### Determination of the strain along [100] under uniaxial stress at which AgNO2 (Imm2) attains a specified density

Calculations with rev-vdW-DF2 in VASP 6.6.1 are carried out at several values of the strain along [100] under uniaxial stress until the density of AgNO2 (Imm2) lies within 0.01 g/cm³ of 4.79 g/cm³. Only the settings -1.2, 0, +1.2 and +2.4 % may be used for the runs.

A first run at 0 % gives 4.76 g/cm³.

The search has so far produced a value that is too low. Because stretching a crystal usually lowers its density, it proceeds to -1.2 %, where the result is 4.79 g/cm³. The result meets the target within the tolerance, and the search stops here, after two runs.